At which biaxial strain in the (0001) plane does the minimum direct gap of WMoSeS3 (P3m1) come to 1.433 eV, within 0.020 eV? WC calculations in SIESTA were used to find out. The geometries used were taken from prior relaxations with PBE+D3(BJ). Only the settings -2.25, -1.5, -0.75 and 0 % were available for runs.

A first calculation at -2.25 % returned 1.537 eV.

The initial setting was at one end of the range, and the result was too high. All remaining candidates lay on one side of it. The next run used -1.5 % and gave 1.432 eV.

That value lay within the tolerance, and the search was closed.